Using PBE+U in SIESTA 5.4.2, we search for the biaxial strain in the (0001) plane at which the minimum direct gap of BiFeO3 (R3c) equals 2.23 eV within 0.01 eV. For the geometry, we used structures that had already been relaxed with PBEsol. The settings you can choose from are -1.5, -0.75, 0, +0.75 and +1.5 %, and nothing in between can be run.

The first run, at 0 %, gives 2.25 eV.

The result is too high, but a single run cannot tell us which way to move. A second run at -1.5 % gives 2.37 eV.

This step took us further from the target, so we go to the other side, to +0.75 %, and get 2.19 eV.

So 0 % and +0.75 % bracket the target of 2.23 eV, yet neither result is close enough. The nearer one is 0 %, giving 2.25 eV. If we draw a straight line between the two results, it reaches the target at roughly +0.25 %.